At what strain along [001] under uniaxial stress does the minimum direct gap of Ga3AlAs4 (Cm) come to 0.393 eV, within 0.010 eV? The runs below, done with PBEsol in VASP, answer this. Keep in mind that we can run it at 0, +1.5, +3 and +4.5 %, and at no other setting.

The first run was at 0 %, with a result of 0.649 eV. Next comes +1.5 %, with a result of 0.574 eV. The reason for this choice is that the first run, at an end of the available settings, gave a value that was too high, which leaves only one side open. The linear estimate from the two latest runs is about +5.1 %. At +4.5 %, the nearest setting available, the result was 0.400 eV. With 0.400 eV at +4.5 %, the target is met. In all, this took three runs.